The question is at which share of Sr replaced by Ba the lattice parameter a of SrO (rock salt) reaches 5.50 Å, within 0.02 Å. Calculations with PBEsol in Quantum ESPRESSO are used to answer it. No settings other than 0, 25, 50, 75 and 100 % could be computed in this series.

A first calculation was made at 0 %. It gave 5.12 Å. Since the first run already sat at the end of the range and fell short of the target, the only settings left to test are on the opposite side. Setting 50 % was taken next and gave 5.34 Å. A linear estimate from the last two results places the target near 86 %. The run at 75 %, the closest setting available, gave 5.43 Å. The last two results, joined by a straight line, indicate roughly 94 %. At 100 %, the closest setting, the result was 5.51 Å. The result agrees with the target of 5.50 Å within the tolerance, so no further runs are needed. The search took four runs.